Search over pressure for Zn3HgS4 (Pm). Goal: change in volume per atom −5.261 % ± 0.300 %. Each run uses Stillinger-Weber in LAMMPS. The available settings are limited to 1.5, 3, 4.5 and 6 GPa.

At 1.5 GPa the result is −1.688 %. Run one sat at the edge of the available settings and came out too high. With one side left to search, 4.5 GPa is next. Result: −4.692 %. Right direction, too short a step. The next run, at 6 GPa, gives −5.954 %. The search stops with no accepted setting. The results for 4.5 GPa and 6 GPa, which are neighbouring settings, enclose the target of −5.261 %, but both miss the tolerance. 4.5 GPa gives the nearest value, −4.692 %. A linear estimate places the target near 5.2 GPa.